## The shear modulus across crystals of four elements: a search for a set value

Which of 12 crystals of four elements has a shear modulus of 28.7 GPa, within 1.0 GPa, is determined by calculating the shear modulus of one candidate at a time with PET-OMAD-S+D3(BJ) in UPET.

Earlier calculations give the following values of mean nearest-neighbour distance for the candidates.

| candidate | mean nearest-neighbour distance (Å) |
|---|---|
| YInB2N4 (R3m) | 1.907 |
| SiGe3Se4S4 (P1) | 2.233 |
| AlIn2SbAs2 (Imm2) | 2.569 |
| In4GeP2Te (I-42m) | 2.589 |
| ZrHfPb2S6 (Pmc2_1) | 2.556 |
| AlGaInAs3 (Imm2) | 2.466 |
| TiSiGeN4 (Pm) | 1.788 |
| YAl2In2N5 (Cm) | 1.970 |
| Al3InAs2N2 (C2) | 2.074 |
| Sc2AlGaN4 (P3m1) | 1.961 |
| Zn5Te2Se2S (Imm2) | 2.432 |
| WMoSe2S2 (Pm) | 2.422 |

Among crystals of four elements, a larger mean nearest-neighbour distance has in earlier results mostly gone with a lower shear modulus, and the choice is made accordingly.

Starting with AlIn2SbAs2, the calculated shear modulus is 25.1 GPa.

The result is too low. The next candidate therefore has a smaller mean nearest-neighbour distance: AlGaInAs3, at 2.466 Å, which gives 30.4 GPa.

From the last two results, a linear estimate locates the target at a mean nearest-neighbour distance of about 2.499 Å. ZrHfPb2S6, at 2.556 Å, is the closest candidate left and gives 28.7 GPa.

This meets the target within the tolerance, and the crystal sought is thus identified.